Searching crystals that contain oxygen for a wanted Debye temperature

The aim here is to find, among 11 crystals that contain oxygen, one with a Debye temperature of 385.2 K to within 10.0 K. Each candidate is calculated in turn using MACE-MPA-0 in MACE. For guidance, the table below gives the known mean atomic mass of every candidate.

| candidate | structure | mean atomic mass (u) |
|---|---|---|
| MnZn5O6 | Cm | 39.8 |
| NaLuO2 | I4_1/amd | 57.5 |
| HfV2O6 | P-3m1 | 41.8 |
| ZrTiPb2O6 | P4/mmm | 64.9 |
| MgZn2Cd3O6 | P3m1 | 49.0 |
| EuGdO2 | R3m | 85.3 |
| CdPbO3 | cubic perovskite | 73.5 |
| CaHfO2 | R3m | 62.6 |
| LaLuO3 | P6_3/mmc | 72.4 |
| Ba2TiNbO6 | P4/mmm | 51.1 |
| NaLiZrMoO6 | R3 | 31.3 |

For crystals that contain oxygen, a higher mean atomic mass has mostly gone along with a lower Debye temperature in earlier results. That trend guides which candidate to try.

First up is NaLiZrMoO6, which gives 493.7 K.

Since the result is above the target, the next candidate should have a higher mean atomic mass. We pick MgZn2Cd3O6 (49.0 u), which gives 388.9 K.

That makes it the crystal the search was after, and it ends after two runs.